The task is to identify which of 13 silicon-doped crystals has a substitution energy of -2.37 eV, within 0.20 eV. The substitution energy is calculated for one candidate at a time with PET-OMat-S in UPET 0.3.1.

Values of the change in volume per atom from earlier calculations are available for all candidates and are tabulated below.

| candidate | crystal structure | defect | change in volume (%) |
|---|---|---|---|
| In2AsP | Pmn2_1 | Si-doped, cell of 32 atoms | -0.25 |
| Al2Ga2PN3 | P3m1 | Si-doped, cell of 32 atoms | -0.15 |
| CaPd2Ge2 | I4/mmm | Si-doped, −1.5% biaxial strain in the (001) plane, cell of 25 atoms | -0.63 |
| Zn2GeSnO6 | R3 | Si-doped, cell of 40 atoms | -1.45 |
| AlGa3As3P | Cm | Si-doped, cell of 32 atoms | -0.30 |
| Cu3PSe4 | Pmn2_1 | Si-doped, cell of 32 atoms | 0.04 |
| CdGeAs2 | I-42d | Si-doped, cell of 32 atoms | -0.52 |
| In4PN3 | P-43m | Si-doped, cell of 32 atoms | 0.77 |
| FeNi3 | Cu3Au type | Si-doped, cell of 32 atoms | 0.10 |
| NbN | I4_1md | Si-doped, cell of 36 atoms | 3.02 |
| AlGa3As2N2 | P3m1 | Si-doped, cell of 32 atoms | -0.87 |
| AlInCu2O4 | P-3m1 | Si-doped, cell of 32 atoms | -0.67 |
| GeSnO4 | Pmn2_1 | Si-doped, cell of 24 atoms | -5.33 |

Among silicon-doped crystals, a larger change in volume per atom has in earlier results mostly gone with a higher substitution energy. The choice of candidates is guided accordingly.

A first calculation, for Si-doped CdGeAs2, gives 0.87 eV. The result lies above the target, so Si-doped GeSnO4 is taken next because of its smaller change in volume per atom of -5.33 %. It gives -2.53 eV. This crystal meets the target of -2.37 eV within the tolerance and is the one sought.